At which pressure does CdTe (zinc blende) have a volume per atom of 32.86 Å³, within 0.10 Å³? To be answered by PBEsol calculations in GPAW. Runs are available only at 0, 1, 2 and 4 GPa.

First run at 0 GPa gives 33.85 Å³.

Value so far is too high. Since pressure lowers the volume per atom, the next setting is 2 GPa, which gives 32.44 Å³.

A line through the last two results gives about 1.4 GPa. Nearest setting is 1 GPa, result 33.10 Å³.

Result: no setting qualifies. Closest is 1 GPa with 33.10 Å³. The target of 32.86 Å³ lies between the values for 1 GPa and 2 GPa, two neighbouring settings, and interpolating linearly between them places it at about 1.4 GPa.